## Which of the crystals of space group P2/m has the wanted effective hole mass

Let us find, among 14 crystals of space group P2/m, one whose effective hole mass is 1.274 mₑ within 0.040 mₑ. We calculate the candidates one by one with PBE+D3(BJ) in VASP 6.6.1.

We start from the band gap of the candidates, which earlier calculations provide:

| candidate | band gap (eV) |
|---|---|
| AgAsH4O4 | 0.979 |
| ZrTiN2Cl2 | 1.050 |
| ZrSn3S8 | 0.464 |
| Hf3SnS8 | 0.443 |
| Sb2TeSeS | 0.381 |
| Al2PBrCl2 | 1.934 |
| BiSbTeSe2 | 0.321 |
| MgZnI4 | 1.965 |
| W2SeS3 | 0.815 |
| HfSeS | 0.391 |
| Sn2Se3S | 0.532 |
| CaMgCl4 | 4.965 |
| ZrHfS4 | 0.715 |
| ZrHfSe2S2 | 0.302 |

Among crystals of space group P2/m, a larger band gap has mostly gone with a larger effective hole mass in earlier results, which tells us where to look.

We start with Hf3SnS8, which gives 0.649 mₑ. This is too low, so a crystal with a larger band gap is chosen next: MgZnI4, with a band gap of 1.965 eV. It gives 0.656 mₑ. Since the result is too low, CaMgCl4 comes next. Its band gap of 4.965 eV is larger. The calculation gives 1.293 mₑ. The result is close enough, so the search can stop here with this crystal.